Here we search among 15 crystals that contain hafnium for one with a formation energy of -0.54 eV/atom, within 0.10 eV/atom. Each candidate is calculated in turn with r2SCAN in the unnamed plane-wave code.

The table below lists the known mean atomic mass of each candidate.

| candidate | mean atomic mass (u) |
|---|---|
| Hf3TiN4 (Pmmm) | 80 |
| ZrHf2C3 (I4/mmm) | 81 |
| HfSi2GeO8 (P2_1) | 36 |
| Hf2Nb3N5 (R-3m) | 71 |
| Zr2Hf2CN3 (Cmmm) | 74 |
| BaSrZrHfO6 (Pmmm) | 59 |
| MgHf3N4 (Pm-3m) | 77 |
| Hf5Ge3 (P6_3/mcm) | 139 |
| Hf2CuPt (P4/mmm) | 154 |
| HfZnN2 (P3m1) | 68 |
| HfMnIrGe (F-43m) | 125 |
| HfP (P6_3/mmc) | 105 |
| ZrHfSn2O6 (R3m) | 60 |
| HfCd3 (I4/mmm) | 129 |
| Hf2InPt2Sb (I-42d) | 164 |

Within crystals that contain hafnium, earlier results show the mean atomic masses and formation energies mostly rising together, with a higher mean atomic mass usually meaning a higher formation energy. This is what guides our choice. The first candidate is HfZnN2, and its formation energy comes out as -1.17 eV/atom. To bring the result up, we choose ZrHf2C3, whose mean atomic mass is higher at 81 u. The calculation gives -1.11 eV/atom. Since this falls short, the next candidate should have a higher mean atomic mass. We take HfP, with 105 u, and get -1.44 eV/atom. For HfP the result moved the wrong way, against the rule of thumb, which shows that the mean atomic mass does not settle everything. The search continues. To bring the result up, we choose Hf5Ge3, whose mean atomic mass is higher at 139 u. The calculation gives -0.73 eV/atom. A linear estimate from the last two results places the target near a mean atomic mass of 148 u. The closest remaining candidate is Hf2CuPt, at 154 u, which gives -0.59 eV/atom. With this result inside the tolerance, the search has found its crystal after five runs.